# Finding the biaxial strain in the (001) plane that gives CeMnAsO (P4/nmm) a chosen density

Our goal is a density of 7.731 g/cm³ for CeMnAsO (P4/nmm), within 0.010 g/cm³, and the setting we can change is the biaxial strain in the (001) plane. We find it by running PBEsol calculations in VASP. The settings available to us are limited to -1.2, 0, +1.2 and +2.4 %, so the search has to stay within these values.

Our first calculation is at 0 %, and the result is 7.640 g/cm³.

At this point the result is too low. Here a basic fact helps us: stretching a crystal usually lowers its density. Following it, we choose -1.2 % for the next run and obtain 7.731 g/cm³.

We have reached 7.731 g/cm³ within the tolerance, and the search ends here.